Using HSE06@PBE in GPAW, the minimum direct gap of 11 crystals that contain magnesium is calculated one candidate at a time until one lies within 0.20 eV of 1.44 eV. Structural relaxation was done separately, with PBE, before these calculations.

The known mean atomic mass of the candidates is as follows.

```json
[
  {"candidate": "Mg2SiSnO6", "structure": "Cm", "mean atomic mass (u)": 29.1},
  {"candidate": "K2MgPbO4", "structure": "F-43m", "mean atomic mass (u)": 46.7},
  {"candidate": "Mg2AsBr", "structure": "R-3m", "mean atomic mass (u)": 50.9},
  {"candidate": "MgZn3Si2Sn2N8", "structure": "C2", "mean atomic mass (u)": 39.1},
  {"candidate": "Mg4ZnSe5", "structure": "I4/m", "mean atomic mass (u)": 55.7},
  {"candidate": "Mg4Hf2SiSnN8", "structure": "P1", "mean atomic mass (u)": 44.6},
  {"candidate": "Mg3Zn4CdTe8", "structure": "Pm", "mean atomic mass (u)": 91.7},
  {"candidate": "BaMgC2O6", "structure": "R-3m", "mean atomic mass (u)": 28.2},
  {"candidate": "MgCdSn3Se5", "structure": "Cm", "mean atomic mass (u)": 88.8},
  {"candidate": "MgZrB2O6", "structure": "R-3", "mean atomic mass (u)": 23.3},
  {"candidate": "Mg3CdO4", "structure": "P3m1", "mean atomic mass (u)": 31.2}
]
```

Among crystals that contain magnesium, a higher mean atomic mass has mostly gone with a smaller minimum direct gap in earlier results, and the search uses this as a guide. The first candidate is MgCdSn3Se5, with a minimum direct gap of 1.02 eV. The value is too low, so we turn to Mg2AsBr, whose mean atomic mass is lower at 50.9 u. Its result is 1.55 eV. The crystal matches the target value 1.44 eV within the tolerance, which ends the search.